We look for a crystal with a longitudinal speed of sound of 2.6 km/s, allowing 0.2 km/s, among 16 crystals of space group Pm-3m. One candidate at a time is calculated with r2SCAN in the unnamed plane-wave code.

Values of the mean nearest-neighbour distance for all candidates, known from earlier calculations, are given here.

```
candidate,mean nearest-neighbour distance (Å)
VO,1.946
CdPb3Te4,3.213
Cs3RbH4,3.152
CsRb3H4,3.060
Sc3InN4,2.272
WO,2.058
Cd4SO3,2.459
ScIn3N4,2.311
HfTa3C4,2.250
GaCd3C,2.497
Ca3GeN,2.594
Ca3SiN,2.590
Ti3CdC,2.286
Lu3PbS4,2.764
Zr4CN3,2.308
Hf3InN4,2.290
```

For crystals of space group Pm-3m, previous results suggest a simple guide: where the mean nearest-neighbour distance is larger, the longitudinal speed of sound is mostly lower. The candidates are picked with this in mind. For ScIn3N4, the first candidate, the calculated longitudinal speed of sound is 6.8 km/s. Because this is too high, we try CsRb3H4, which has a larger mean nearest-neighbour distance (3.060 Å), and obtain 2.8 km/s. That is within the tolerance of the target, and this crystal is the one we wanted.